Finding a crystal with a chosen band gap among crystals that contain arsenic

Which of 10 crystals that contain arsenic has a band gap of 0.52 eV, within 0.04 eV? We calculate the band gap for one candidate at a time, using PBE+D3(BJ) in CP2K.

We start from values found in earlier calculations. The following table gives the formation energy for each candidate.

| candidate | formation energy (eV/atom) |
|---|---|
| In4SbAsP2 (P-42m) | −0.1242 |
| AlB7As8 (Imm2) | 0.5675 |
| In4As3P (Cm) | −0.1579 |
| GaAlAs2 (P-4m2) | −0.3598 |
| Al5SbAs2P2 (R3m) | −0.3978 |
| Sn4AsP3 (Pm-3m) | −0.0633 |
| AlGaInAs3 (Cm) | −0.2994 |
| AlInAuAs3 (Cm) | −0.0037 |
| Al2AsBr (Cm) | −0.3510 |
| AlAsO4 (P3_221) | −1.8491 |

In earlier results for crystals that contain arsenic, crystals with a higher formation energy mostly show a smaller band gap. The choice of candidate follows this trend.

1. The first candidate is GaAlAs2, which gives 1.03 eV.
2. That is too high, so next we pick a crystal with a higher formation energy: In4SbAsP2, at −0.1242 eV/atom. It gives 0.00 eV.
3. A linear estimate from the last two results points to a formation energy of about −0.2431 eV/atom. Among the remaining crystals, AlGaInAs3 is closest at −0.2994 eV/atom, and it yields 0.49 eV.

This is within the tolerance of the target, so this crystal is the one we were looking for.